Task: among 13 crystals of two elements, find one with a density of 2.85 g/cm³ ± 0.30 g/cm³. Each candidate is calculated separately with vdW-DF in VASP. The table gives the known mean atomic mass of every candidate.

<table>
<tr><th>candidate</th><th>structure</th><th>mean atomic mass (u)</th></tr>
<tr><td>Li2Se</td><td>antifluorite</td><td>31.0</td></tr>
<tr><td>Cu2O</td><td>Pn-3m</td><td>47.7</td></tr>
<tr><td>HgTe</td><td>zinc blende</td><td>164.1</td></tr>
<tr><td>TaF3</td><td>ReO3 type</td><td>59.5</td></tr>
<tr><td>Al2O3</td><td>R-3c</td><td>20.4</td></tr>
<tr><td>WC</td><td>WC type</td><td>97.9</td></tr>
<tr><td>FeI2</td><td>CdI2 type</td><td>103.2</td></tr>
<tr><td>MgO2</td><td>Pa-3</td><td>18.8</td></tr>
<tr><td>HfS2</td><td>CdI2 type</td><td>80.9</td></tr>
<tr><td>BaS</td><td>rock salt</td><td>84.7</td></tr>
<tr><td>PbTe</td><td>rock salt</td><td>167.4</td></tr>
<tr><td>GaP</td><td>zinc blende</td><td>50.3</td></tr>
<tr><td>NbRh</td><td>P4/mmm</td><td>97.9</td></tr>
</table>

Earlier results for crystals of two elements show that those with a higher mean atomic mass mostly have a higher density. This guides the choice of candidates.

First run: BaS, giving 4.04 g/cm³. The value exceeds the target, so the next candidate has a lower mean atomic mass. TaF3, at 59.5 u, gives 5.45 g/cm³. Against the rule of thumb, the value for TaF3 is further from the target. The mean atomic mass is clearly not the whole story. Since that is too high, Al2O3, with a lower mean atomic mass of 20.4 u, is next. Result: 3.80 g/cm³. Above the target. Next is MgO2, whose mean atomic mass is lower at 18.8 u, with a result of 3.13 g/cm³. It meets the target 2.85 g/cm³, and the search ends with this crystal.